At which biaxial strain in the (100) plane does Li2TeO3 (Cc) have an in-plane stress of -0.875 GPa? A deviation of up to 0.100 GPa is accepted. The search uses LDA calculations run in VASP. No runs can be made at settings other than -1, -0.5, +0.5 and +1 %.

The first setting is +1 %. It yields 1.001 GPa. The current value is too high. It is known that more stretching needs more tensile stress. The next setting is chosen on that basis. The run uses +0.5 %. It gives 0.554 GPa.

By a straight line through the last two points, the target lies near -1.10 %. -1 % is the nearest setting available. It yields -1.164 GPa. The target lies between the results at -1 % and +0.5 %. The next run is at -0.5 %, between the two. It gives -0.651 GPa. The search ends without a match. The target, -0.875 GPa, falls between the results for -1 % and -0.5 %. These two settings are adjacent. Neither lies within the tolerance. The best result is -0.651 GPa, obtained with -0.5 %. Interpolating linearly gives about -0.72 %.